## Tuning the lattice thermal conductivity at 300 K of ZnO (zinc blende) by pressure

Goal: find the pressure at which ZnO (zinc blende) has a lattice thermal conductivity at 300 K of 63.6 W/(m K), within 0.3 W/(m K). We use PET-MAD-S 1.6+D3(BJ) calculations in UPET. Values are available at 0, 2, 4 and 8 GPa. Other settings have no entries.

We start at 0 GPa. This gives 64.4 W/(m K). The first result, from an end setting, was too high. Settings on one side are all that is left. We try 4 GPa next. The result is 61.6 W/(m K). By a straight line through the last two points, the target lies at about 1.1 GPa. Nearest setting: 2 GPa. Result: 63.7 W/(m K). This is within the tolerance. The search ends here.